### LaYTa2O8 (P2): adjusting biaxial strain in the (010) plane to obtain a required strain normal to the plane

The strain normal to the plane of LaYTa2O8 (P2) is to be brought to 2.1 %, within 0.2 %, by adjusting the biaxial strain in the (010) plane. All runs use PBEsol in VASP 6.6.1. Results can be obtained at -2, -1, +1 and +2 %. Intermediate or additional settings are not available.

The first run, at +1 %, gives -1.0 %. At this stage the result is too low. It is known that a crystal that is stretched in a plane usually gets thinner across it. The search therefore moves to -2 %, where the value is 2.1 %. This lies within the tolerance, and the search ends here.